Among 12 films with (110) faces, one with a maximum atomic spin moment of 3.04 μB (within 0.10 μB) is sought. Candidates are calculated one after the other with PBE in SIESTA 5.4.2. Prior to these calculations, the geometries were relaxed using another method, PBEsol. Values of density of states near the Fermi level known from earlier calculations are listed below for each candidate:

```
candidate      crystal structure                    film  DOS within 0.2 eV of the Fermi level (states/eV per atom)
MnAu2(110)                I4/mmm                  11.8 Å                                                       0.44
Ni6PdPt(110)                   –  8 Å, Pt at the surface                                                       1.70
FeCo2Pt(110)                Pmmm                   6.3 Å                                                       1.09
MnCoNiPd(110)               Pmm2                   8.5 Å                                                       0.90
NiAg(110)              CsCl type                   4.2 Å                                                       1.67
AlFe2Co(110)              P4/mmm                   7.7 Å                                                       1.00
AlFe(110)              CsCl type                  10.1 Å                                                       0.97
MnAl2Co(110)              P4/mmm                   5.9 Å                                                       0.83
Co2NiPd(110)                Pmmm                   8.3 Å                                                       1.19
Fe2CoPd(110)              P4/mmm                   3.8 Å                                                       0.86
VNiP(110)           half-Heusler                   7.6 Å                                                       1.04
AlCo2Pt(110)                Pmmm                   8.5 Å                                                       1.28
```

Among films with (110) faces, maximum atomic spin moment mostly falls as density of states near the Fermi level rises according to earlier results. This trend was used to pick the next candidate. A first calculation for MnAu2(110) yields 4.13 μB. To bring the result down, Fe2CoPd(110) was tried, having a higher density of states near the Fermi level of 0.86 states/eV per atom. It gives 3.02 μB. For Fe2CoPd(110), 3.02 μB is obtained, close enough to 3.04 μB, so the search ends after two runs.